**Strain along [001] under uniaxial stress required for a target band gap of MgSe (rock salt)**

At which strain along [001] under uniaxial stress does the band gap of MgSe (rock salt) reach 1.697 eV, within 0.010 eV? Calculations with PBEsol in the unnamed code answer this. The accessible settings are limited to 0, +1.2, +2.4 and +3.6 %.

Starting at +2.4 % gives 1.629 eV. The result falls short of the target, and one run cannot show the way, so a run at +1.2 % follows. It yields 1.698 eV. This meets the target within the tolerance, and no further runs are needed.